Search over pressure for Mg3CO (Cmme). Goal: volume per atom = 12.054 Å³ within 0.100 Å³. Runs: MACE-MPA-0, MACE 0.3.16. Runs are available only at 0, 4, 8 and 16 GPa.

Start at 0 GPa. Result: 14.016 Å³.

Because pressure lowers the volume per atom, a value that is too high calls for a step toward 8 GPa. Run at 8 GPa: 12.828 Å³.

A line through the last two results gives about 13.2 GPa. Nearest setting is 16 GPa, result 12.052 Å³.

This is within the tolerance around the target of 12.054 Å³, so the search ends here after three runs.